# A beginner's guide to choosing among crystals of space group C2/m by band gap

The task is to pick, from 11 crystals of space group C2/m, the one whose band gap is 0.484 eV within 0.020 eV. We work through the candidates one by one, using optB88-vdW in SIESTA 5.4.2. The structures used here were relaxed beforehand with r2SCAN, another method. For every candidate, the mean atomic mass is already known. The table lists it.

```
candidate   mean atomic mass (u)
YScAlN3                     33.8
ZrHfSn2S8                   63.6
Al3In5P8                    56.4
Ga2Se3                      75.3
Y6ScInN8                    50.3
Ta2Nb2V3N7                  57.0
Co2NiSe4                    70.3
La2AlFeO6                   45.7
FeCo2Se4                    69.9
Ga2O3                       37.5
Ga2S3                       47.1
```

Among crystals of space group C2/m, earlier results show that the band gap is mostly smaller when the mean atomic mass is higher. This guides our choice of candidate.

1. We start with Al3In5P8. The calculation gives 0.000 eV.
2. Too low. The next candidate should have a lower mean atomic mass, so we take Ga2S3, at 47.1 u, and get 0.353 eV.
3. A linear estimate from the last two results suggests a mean atomic mass of about 43.6 u. Among the crystals still left, La2AlFeO6 is nearest, at 45.7 u. Its result is 0.484 eV.

This crystal matches the target closely enough, and the search is complete.